Using PET-MAD-S 1.6 in UPET, we calculate the Young's modulus of 16 crystals that contain carbon one by one until we find a Young's modulus of 363.9 GPa within 10.0 GPa. Before starting, it helps to collect what earlier calculations tell us about the formation energy of each candidate:

| candidate | formation energy (eV/atom) |
|---|---|
| Si4GeC (Cm) | 0.19 |
| Ta3Al2C5 (C2/m) | -0.42 |
| Ge3C (Cm) | 0.51 |
| NbC (zinc blende) | -0.14 |
| ZrWC (Pm) | 0.05 |
| ZrSiC2 (P-4m2) | -0.05 |
| TaW2Mo2C5 (P3m1) | -0.25 |
| Hf2GeSnC2 (P3m1) | 0.08 |
| HfTa2C3 (Immm) | -0.88 |
| Si2Sn3C3 (Pm) | 0.59 |
| Ti2MoSiC2 (P6_3mc) | -0.75 |
| Ti2VCN2 (I4/mmm) | -1.52 |
| HfTa2C3 (P-3m1) | -0.89 |
| Nb2C (CdI2 type) | -0.61 |
| TaVCN (Cm) | -0.89 |
| WMoC (P3m1) | -0.05 |

Among crystals that contain carbon, a higher formation energy has so far mostly gone with a lower Young's modulus. This guides the choice of the next candidate. The first candidate is NbC, and its Young's modulus comes out as 180.8 GPa. With the value too low, the next choice is HfTa2C3 (P-3m1), which has a lower formation energy of -0.89 eV/atom and gives 369.5 GPa. This crystal matches the target of 363.9 GPa, and the search ends after two runs.